Finding the strain along [0001] under uniaxial stress at which Zr2Hf2N3 (R3m) reaches a target volume per atom

Here the strain along [0001] under uniaxial stress is varied until the volume per atom of Zr2Hf2N3 (R3m) comes to 13.607 Å³, allowing 0.010 Å³ either way. Each run is an r2SCAN calculation in VASP. The set of settings is fixed at -1.6, -0.8, 0, +0.8 and +1.6 %, and runs outside that set are not possible.

The first calculation is at 0 % and yields 13.499 Å³.
So far the result is too low, and because stretching a crystal usually gives it more volume, the search moves to +1.6 %. That run gives 13.613 Å³.
That is within tolerance of the target, so the search stops here.